Finding the biaxial strain in the (0001) plane that gives BiTe (P-3m1) the wanted in-plane stress

The task is to find the biaxial strain in the (0001) plane at which the in-plane stress of BiTe (P-3m1) reaches 0.4 GPa, within 0.1 GPa. We answer this with PET-MAD-S 1.6+D3(BJ) calculations in UPET. Runs can only be done at the following settings: -1.6, -0.8, +0.8 and +1.6 %.

The first run, at -0.8 %, gives -0.4 GPa.

The result so far is too low. Since more stretching needs more tensile stress, the next run uses +0.8 %, which gives 0.4 GPa. This is within the tolerance of the target, so the search stops here.